At what pressure does the density of ZnS (zinc blende) reach 4.51 g/cm³, to within 0.02 g/cm³? This question is addressed here by calculations with rSCAN in GPAW 26.7.0. The set of settings at which calculations were possible is limited to 0, 2.5, 5, 7.5 and 10 GPa.

At 0 GPa, the initial run yields 4.16 g/cm³. At this stage the result is too low. It is known that pressure raises the density, and the search therefore moves to 2.5 GPa. This setting gives 4.29 g/cm³. A straight line through the last two results reaches the target at about 6.7 GPa. The nearest available setting is 7.5 GPa, which gives 4.50 g/cm³. The target is thus reached within the tolerance, and the search ends here.